The aim here is to find the biaxial strain in the (0001) plane that gives BN (P6_3/mmc) an in-plane stress of -29.39 GPa, within 4.00 GPa. All runs use GFN1-xTB, in tblite. The available runs are limited to -3, -1.5, +1.5 and +3 %.

The first run, at +3 %, gives 27.89 GPa. So far the value is too high. It is known that more stretching needs more tensile stress. The search therefore moves to +1.5 %, which gives 15.03 GPa. A linear estimate from the last two runs puts the target near -3.7 %. The closest available setting is -3 %, which gives -38.22 GPa. The runs at -3 % and +1.5 % lie on either side of the target. The next one is at -1.5 %, between them. The result is -17.58 GPa. Between -3 % and -1.5 % there is no further setting. The target of -29.39 GPa falls between their results, but neither lies within the tolerance. So the search stops here. The closer one is -3 %, giving -38.22 GPa. A linear estimate places the target at about -2.4 %.

For reference, the runs are listed below in the order in which they were made.

\begin{tabular}{lr}
\hline
strain (\%) & in-plane stress (GPa) \\
\hline
3 & 27.89 \\
1.5 & 15.03 \\
-3 & -38.22 \\
-1.5 & -17.58 \\
\hline
\end{tabular}